### NbAlRu2 (Heusler): pressure required for a given Poisson's ratio

Calculations with PET-OMAD-S in UPET are used to find the pressure at which the Poisson's ratio of NbAlRu2 (Heusler) equals 0.2834 to within 0.0007. Only 0, 3, 6, 9 and 12 GPa are available as settings for the runs.

The initial calculation is made at 0 GPa and returns 0.2686. With 3 GPa, the next run gives 0.2726. This follows from the first run, which used the outermost setting and returned a value that was too low, so only one side of the range was left to search. By a linear estimate the target lies at about 11.1 GPa. The nearest setting, 12 GPa, is run next and gives 0.2832. That meets the target of 0.2834 within the set tolerance, so no further runs are needed.